## A chosen Young's modulus sought among crystals of four elements

Sought among 13 crystals of four elements: a Young's modulus of 399 GPa, within 10 GPa. Candidates are calculated one at a time with PET-OMat-S in UPET 0.3.1.

The volume per atom of the candidates, from earlier calculations:

\begin{tabular}{lr}
\hline
candidate & volume per atom (Å³) \\
\hline
MgSnSbP (I2\_12\_12\_1) & 30.167 \\
Fe2Ni2Pd5Si (P4/mmm) & 13.643 \\
TiNb5CN5 (P4mm) & 10.946 \\
Zn4Hg5Te6S3 (P1) & 30.151 \\
Mn3Fe6Si2Ge (Immm) & 11.065 \\
CoNiSiGe (P2\_1/m) & 12.711 \\
CoNiMoSi3 (R3m) & 13.703 \\
CoWPb2O6 (Fm-3m) & 13.207 \\
MgZn2CdSe4 (P-42m) & 25.930 \\
In4As2PN (P-42m) & 24.928 \\
ZrTi2CN2 (I4mm) & 10.791 \\
MgCdHgO3 (Cmc2\_1) & 15.759 \\
V4Co4Si3Sn (P-43m) & 14.006 \\
\hline
\end{tabular}

In earlier results for crystals of four elements, volumes per atom and Young's moduli mostly move in opposite directions: a larger volume per atom usually means a lower Young's modulus. This guides the choice.

For CoWPb2O6, the first candidate, Young's modulus is 129 GPa.

Since the target is undershot, the next candidate is ZrTi2CN2, whose volume per atom is smaller at 10.791 Å³, and it returns 392 GPa.

This crystal is the one looked for, and the search ends here.